I look among 9 crystals that contain cadmium for one with a density of states near the Fermi level of 0.355 states/eV per atom within 0.010 states/eV per atom, calculating each candidate in turn with rev-vdW-DF2 in Quantum ESPRESSO. For each candidate, the volume per atom is available from earlier calculations:

```
candidate           volume per atom (Å³)
InCd3 (Cu3Au type)                22.833
Cd4Se3S (P4/mmm)                  22.277
CdGePCl (P3m1)                    22.128
Cd2TeSe (P4/nmm)                  25.484
CdSiF6 (P4/mmm)                   17.597
Mg2CdGeS4 (Cm)                    19.023
CdO (rock salt)                   13.338
CdPbPCl (P3m1)                    25.338
CdGe2SnO5 (P3m1)                  14.685
```

In earlier results for crystals that contain cadmium, the density of states near the Fermi level mostly rises with the volume per atom, so a larger volume per atom points to a higher density of states near the Fermi level. I picked candidates on that basis.

1. My first calculation is for Mg2CdGeS4 and gives 0.027 states/eV per atom.
2. The result is too low. I move to a larger volume per atom and try Cd2TeSe (25.484 Å³), which gives 0.363 states/eV per atom.

This is the crystal I was looking for.